## Finding the biaxial strain in the (110) plane at which Mn2Pd5Pt (P4/mmm) reaches a set strain normal to the plane

The task is to find the biaxial strain in the (110) plane at which Mn2Pd5Pt (P4/mmm) has a strain normal to the plane of -0.6 %, to within 0.1 %. I use PET-OMat-S in UPET for the runs. The workflow only runs at a fixed set of settings, so I can choose among -1.6, -0.8, +0.8 and +1.6 % and no other values.

At +1.6 %, the first calculation yields -1.2 %. So far the result has been too low. A crystal that is stretched in a plane usually gets thinner across it, which is why I chose -0.8 % for the next run. The result was 0.7 %.

The straight line through the last two results crosses the target at about +0.84 %. At the nearest setting, +0.8 %, I get -0.6 %. The search is complete after three runs, as the result falls within the tolerance.

Below is the full list of runs described above, from first to last.

| strain (%) | normal strain (%) |
|---|---|
| 1.6 | -1.2 |
| -0.8 | 0.7 |
| 0.8 | -0.6 |